# Selecting from films with (11-20) faces that contain nitrogen by electron affinity

Which of 13 films with (11-20) faces that contain nitrogen has an electron affinity of 2.47 eV, within 0.08 eV? We calculate the electron affinity for one candidate at a time, with PBE in GPAW 26.7.0. We already know the band gap of every candidate from earlier calculations. Here they are.

```
candidate          crystal structure                    film  band gap (eV)
B2PN(11-20)                     P3m1                   7.2 Å            1.0
SrMg2N2(11-20)                 P-3m1                   3.6 Å            0.5
Al5B5Sb2N8(11-20)                  –  7 Å, Sb at the surface            1.1
InBPN(11-20)                     R3m                   8.5 Å            0.2
BN(11-20)                   wurtzite                  10.2 Å            4.0
CaCN2(11-20)                    R-3m                   7.4 Å            3.0
InN(11-20)                  wurtzite                  10.7 Å            0.3
In2AsN(11-20)                   P3m1                   3.9 Å            1.2
ScAlN2(11-20)                   R-3m                   6.1 Å            1.3
In2PN(11-20)                    P3m1                   5.8 Å            0.6
CaHfPN(11-20)                    R3m                   7.0 Å            0.9
ScInN2(11-20)                   R-3m                   9.9 Å            0.4
YScInN3(11-20)                  P3m1                   6.7 Å            0.9
```

The choice follows a trend from earlier results for films with (11-20) faces that contain nitrogen: a larger band gap mostly comes with a smaller electron affinity. SrMg2N2(11-20) goes first. It gives 2.62 eV. We need a lower value, so we move to a larger band gap. In2PN(11-20) has 0.6 eV and gives 4.62 eV. The result for In2PN(11-20) moves away from the target. This goes against the rule of thumb. So the band gap is not all that counts. The search goes on. We need a lower value, so we move to a larger band gap. CaCN2(11-20) has 3.0 eV and gives 1.67 eV. The result lies below the target. The next candidate needs a smaller band gap. We take ScAlN2(11-20) (1.3 eV) and get 2.52 eV. This is within the tolerance of the target, and the search stops after four runs.